This search looks for the strain along [11-20] under uniaxial stress that brings the volume per atom of Si4SnC5 (P3m1) to 11.63 Å³ within 0.02 Å³. All runs use PBE+D3(BJ) in CP2K 2026.2. For now, the runs are limited to the settings 0, +1.5, +3 and +4.5 %.

A first run at 0 % comes out at 11.39 Å³. So far the result is too low. It is known that stretching a crystal usually gives it more volume. Following this, the search moves to +1.5 % and obtains 11.51 Å³. A straight line through the last two runs reaches the target at about +3.0 %. The nearest available setting is +3 %, which gives 11.62 Å³. The search is complete after three runs, since the value meets the tolerance.